To locate the biaxial strain in its plane at which VReS4 (single layer) attains a mean nearest-neighbour distance of 2.3448 Å within 0.0020 Å, we performed r2SCAN calculations in VASP 6.6.1 at several settings. Runs are available at -2, -1, 0, +1 and +2 % and at no other setting.

Starting at +1 %, we obtain 2.3541 Å.

As the current result is too high and stretching a crystal usually moves its atoms apart, the search continues on the side this indicates, with 0 %. That run gives 2.3460 Å. This lies within the tolerance around the target of 2.3448 Å, so the search ends here after two runs.